Among 11 crystals that contain aluminium, we search for one whose formation energy equals −2.7699 eV/atom to within 0.0400 eV/atom. Each candidate is calculated in turn with PBE in VASP 6.6.1.

Earlier calculations give the volume per atom of each candidate, as listed in the following table.

```
candidate	volume per atom (Å³)
Al3BSb2As2 (Pmm2)	24.00
V5AlGa3 (P6_3/mcm)	14.17
BaCaAl4Si2Pb2 (P3m1)	26.25
Zr3AlN (Cmcm)	17.57
TiVAl2 (P4/mmm)	15.22
ScAl2GaN4 (Cm)	11.90
Er5Al2Co2 (Pbam)	21.96
YAl2GaO6 (R3)	10.34
Al3GaIn2P2N4 (P1)	15.16
HoAl7Fe5 (Imm2)	14.38
LaAl8Cu4 (I4/mmm)	15.90
```

Earlier results for crystals that contain aluminium show that those with a larger volume per atom mostly have a higher formation energy. This trend guides the choice among the candidates.

We begin with BaCaAl4Si2Pb2, for which the calculation gives −0.1443 eV/atom.

Since the value is too high, we move to a crystal with a smaller volume per atom, namely YAl2GaO6 at 10.34 Å³. Its result is −2.7726 eV/atom.

Since this result falls within the tolerance, this is the crystal that was sought, found after two runs.